### Finding the biaxial strain in the (0001) plane that gives C (P6_3/mmc) a chosen minimum optical phonon frequency

This section records a search for the biaxial strain in the (0001) plane at which the minimum optical phonon frequency of C (P6_3/mmc) equals 692 cm⁻¹ to within 2 cm⁻¹. All runs used LCBOP in LAMMPS. I can only run the calculation at the following settings: -2, -1, 0, +1 and +2 %.

At 0 %, the first run gives 699 cm⁻¹. Since the result is too high and one run cannot show the direction, I ran a second calculation at +1 %. The result is 692 cm⁻¹. I stopped here: +1 % gives 692 cm⁻¹, which meets the target.